Selecting from vanadium-doped crystals that contain oxygen by change in volume per atom

Goal: among 12 vanadium-doped crystals that contain oxygen, a crystal with a change in volume per atom of -1.13 % (within 0.10 %). Each candidate was run singly with PBEsol in the unnamed plane-wave code.

Earlier calculations had given the distance to the site's neighbours for every candidate. These values are listed below.

| candidate | crystal structure | defect | mean distance to neighbours (Å) |
|---|---|---|---|
| Sr2ZnMoO6 | I4/m | V-doped, cell of 40 atoms | 1.878 |
| Sr2SnO4 | Cmce | V-doped, cell of 28 atoms | 1.945 |
| HfTiPb2O6 | Pmm2 | V-doped, cell of 40 atoms | 1.912 |
| SiO2 | rutile | V-doped, cell of 48 atoms | 1.880 |
| BaSrZrTiO6 | P4_2/m | V-doped, cell of 40 atoms | 1.959 |
| CaTiGeO5 | C2/c | V-doped, cell of 32 atoms | 1.935 |
| GeSn3O8 | C2/m | V-doped, cell of 48 atoms | 1.939 |
| Nb2O5 | C2/c | V-doped, cell of 28 atoms | 1.921 |
| Y2Si2O7 | C2/m | V-doped, cell of 33 atoms | 1.778 |
| MgZnSi2O6 | R3 | V-doped, cell of 40 atoms | 1.911 |
| MgMoO4 | C2/m | V-doped, cell of 24 atoms | 1.716 |
| SrTiO3 | Amm2 | V-doped, cell of 30 atoms | 1.905 |

The next candidate was chosen using earlier results for vanadium-doped crystals that contain oxygen, in which a larger distance to the site's neighbours mostly came with a smaller change in volume per atom. The search began with V-doped SiO2. Result: 1.44 %. Above target, so the search went to V-doped BaSrZrTiO6, whose distance to the site's neighbours of 1.959 Å is larger. Result: -1.71 %. The last two results, joined by a straight line, placed the target near a distance to the site's neighbours of 1.944 Å. The nearest candidate left, V-doped Sr2SnO4 at 1.945 Å, was run next and gave -2.75 %. For V-doped Sr2SnO4, the result moved away from the target, against the expected trend. The distance to the site's neighbours alone did not settle it. The search was continued. To bring the value up toward the target, a smaller distance to the site's neighbours was tried: V-doped SrTiO3, at 1.905 Å, which gave -1.13 %. The value fell within the tolerance, so the search ended with this crystal.